We want the effective electron mass of ScTa2AlO8 (P2) to be 1.58 mₑ, give or take 0.01 mₑ. The setting we change is the strain along [001] under uniaxial stress. Each run is a PBEsol calculation in VASP. The calculations can be done at 0, +1, +2 and +3 %. No other settings are available.

Our first setting is 0 %. It gives 1.82 mₑ. The first run sat at one end of the settings, and the value was too high. There is nowhere to go but the other way. So the next run uses +1 %, which gives 1.72 mₑ. Using a straight line through the last two runs, we expect the target near +2.4 %. The closest setting is +2 %, and it gives 1.65 mₑ. The linear estimate from the last two runs is about +3.0 %. The nearest setting is +3 %. There we get 1.58 mₑ. The search ends here, after four runs, since this result meets the target within the tolerance.